For CoNiSi4 (R-3m), we search for the biaxial strain in the (0001) plane that gives a density of 5.16 g/cm³ within 0.01 g/cm³, using LDA in CP2K 2026.2. The data set contains runs at -2, -1, 0, +1 and +2 % only.

Starting at +1 %, the calculation gives 5.09 g/cm³.

The current value is too low, and stretching a crystal usually lowers its density. The search therefore continues with 0 %, where it finds 5.16 g/cm³. The result is close enough to the target, and no further run is needed.